# Crystals of four elements: which one has the wanted band gap

This search covers 8 crystals of four elements. The goal is a band gap of 1.480 eV, within 0.200 eV. Each candidate is calculated in turn with AM05 in Quantum ESPRESSO. The input structures had been relaxed with PBEsol.

The mean atomic masses of all candidates are known in advance. They are shown below.

```
candidate   structure  mean atomic mass (u)
YAl2GaO6          R32                    31
Y2ScGaN4          R3m                    44
Al5Sb2As2P         Cm                    56
YInCu2O4        P-3m1                    49
MgZnAl4O8       F-43m                    23
MgCdHF3          Cmcm                    32
Ba2ZrNbO6      P4/mmm                    55
CoNi2Si2Ge         Pm                    51
```

The choice of candidate relies on earlier results for crystals of four elements. In those results, the band gap is mostly smaller where the mean atomic mass is higher.

First, Ba2ZrNbO6 is calculated. It gives 0.000 eV. The result is below the target. The next candidate should have a lower mean atomic mass. That is Y2ScGaN4, at 44 u, which gives 0.493 eV. The value is too low. The next crystal, MgCdHF3, has a lower mean atomic mass of 32 u. The result is 4.184 eV. The search ends here without a match. Based on the results so far and the rule that guided the search, the wanted crystal should have a mean atomic mass between 32 u and 44 u. None of the untried candidates falls in that range. The closest result was that of Y2ScGaN4, at 0.493 eV.